The task is to find the biaxial strain in the (001) plane at which NaLaZr2O6 (Imm2) has a band gap of 5.545 eV, within 0.010 eV. For this, calculations are made with HSE06@PBE in GPAW. The crystal structures used here had been relaxed beforehand with a different method, PBEsol. Calculations can be run only at the following settings: 0, +1.2, +2.4 and +3.6 %.

The search is started at 0 %, where 5.690 eV is obtained. A value that is too high was found at the first setting, which lies at the edge of the available range. All remaining candidates are on one side of it. +2.4 % is therefore chosen, and the result is 5.547 eV. The required accuracy has been reached, and the search is finished with two runs.